**Candidates from crystals that contain vanadium with a required elastic constant C44**

We look for a crystal among 10 crystals that contain vanadium whose elastic constant C44 is 107.48 GPa, to within 7.00 GPa. Each candidate is calculated in turn with r2SCAN, using VASP. Previous calculations have established the formation energy of each candidate. These values are collected here.

| candidate | formation energy (eV/atom) |
|---|---|
| TaV2N3 (R32) | -1.35 |
| VAlFe2 (Heusler) | -0.28 |
| V2Al (I4/mmm) | -0.23 |
| V2In (I4/mmm) | -0.01 |
| VN (NiAs type) | -1.25 |
| Hf3VC4 (Pm-3m) | -0.91 |
| V2Ga (I4/mmm) | -0.25 |
| VNiSi (half-Heusler) | -0.37 |
| VAl3 (I4/mmm) | -0.35 |
| VSi (rock salt) | 0.02 |

Since earlier results for crystals that contain vanadium show that a higher formation energy mostly goes with a lower elastic constant C44, the formation energy serves as a guide in this search. A first calculation, for V2Al, yields 124.57 GPa. This is too high, so a crystal with a higher formation energy is next: V2In, whose formation energy is -0.01 eV/atom. It gives 111.50 GPa. The search is complete after two runs, with this crystal as the result.